## Choosing the pressure that gives AlRh (CsCl type) a wanted Fermi velocity

This search concerns AlRh (CsCl type) and its Fermi velocity. The target is 6.12 ×10⁵ m/s, with a tolerance of 0.02 ×10⁵ m/s. The setting to vary is the pressure, and the runs use PBEsol in VASP. Runs can be carried out at 0, 2.5, 5, 7.5 and 10 GPa and at no other settings.

We begin with a run at 2.5 GPa. This gives 5.84 ×10⁵ m/s. The first value lies below the target. One run cannot tell which way to move. A second run at 0 GPa gives 5.74 ×10⁵ m/s. The last two runs define a straight line. That line meets the target at about 9.5 GPa. The next run is at the nearest available setting, 10 GPa, and gives 6.12 ×10⁵ m/s. This is within the tolerance of the target. The search stops here.